### Biaxial strain in the (001) plane needed for a given volume per atom in MoGe2 (I4/mmm)

The question here is at which biaxial strain in the (001) plane the volume per atom of MoGe2 (I4/mmm) reaches 14.630 Å³, within 0.020 Å³. It is answered with PBEsol calculations in VASP 6.6.1. For this question the available runs cover -1, -0.5, 0, +0.5 and +1 % only.

Starting at 0 %, the calculation gives 14.856 Å³.

Given that stretching a crystal usually gives it more volume, a result that is too high calls for a move toward -1 %. The run there gives 14.634 Å³. This meets the target of 14.630 Å³ within the tolerance, and the search is complete.